**Rh3Pb2S2 (R-3m): setting the density of states near the Fermi level through the choice of biaxial strain in the (0001) plane**

The question is at which biaxial strain in the (0001) plane the density of states near the Fermi level of Rh3Pb2S2 (R-3m) reaches 0.54 states/eV per atom, within 0.01 states/eV per atom. I approached it with optB88-vdW calculations in SIESTA. Runs are possible at -1.6, -0.8, 0, +0.8 and +1.6 % and at no other settings.

At -1.6 %, the calculation gives 0.46 states/eV per atom.

With the first run at the end of the available range giving a value that is too low, all remaining settings lie on one side of it. Of these, 0 % is tried next and gives 0.52 states/eV per atom.

Drawing a straight line through the two most recent points puts the target near +0.53 %, so the next run is at +0.8 %, the closest setting available, and it yields 0.55 states/eV per atom.

With the result inside the tolerance, the search stops at this point.